I now ask what share of Te replaced by S brings the transverse speed of sound of YTlTe2 (R-3m) to 1.801 km/s, allowing a tolerance of 0.010 km/s. To find out, I carried out a series of PBEsol calculations in VASP 6.6.1. Calculations are available only at the following settings: 0, 25, 50, 75 and 100 %.

At 50 %, the starting point, the result is 1.927 km/s.

As the value is too high and its dependence on the setting is not yet known, I made a second run at 25 %. It gives 1.803 km/s. This lies within the tolerance of the target, so I end the search here, after two runs.